# Finding a crystal with a chosen formation energy among crystals of space group Cc

Among 9 crystals of space group Cc, we want one whose formation energy comes to −0.116 eV/atom, within 0.020 eV/atom. The calculations use PBEsol in GPAW, one candidate at a time.

For every candidate, the mean atomic mass is known in advance:

| candidate | mean atomic mass (u) |
|---|---|
| Cu2GeS3 | 49.32 |
| GaIn2As3 | 87.35 |
| AlGa2Sb3 | 88.62 |
| Ga2SeS2 | 56.51 |
| Cu2SiS3 | 41.89 |
| Cu2SnS3 | 57.00 |
| GaAgAsBr | 83.10 |
| AlInO3 | 37.96 |
| Ga4BiSb3 | 106.64 |

Here is a helpful pattern from earlier results: among crystals of space group Cc, the mean atomic mass and the formation energy mostly rise together. So we let the mean atomic mass guide our choice.

First we calculate AlInO3 and get a formation energy of −2.195 eV/atom. Too low. So we look for a higher mean atomic mass and choose Ga4BiSb3, at 106.64 u. Its result is −0.077 eV/atom. To bring the value down, we go to a crystal with a lower mean atomic mass: AlGa2Sb3, at 88.62 u. This gives −0.128 eV/atom. This is the one we were after, with the target of −0.116 eV/atom met, and the search ends after three runs.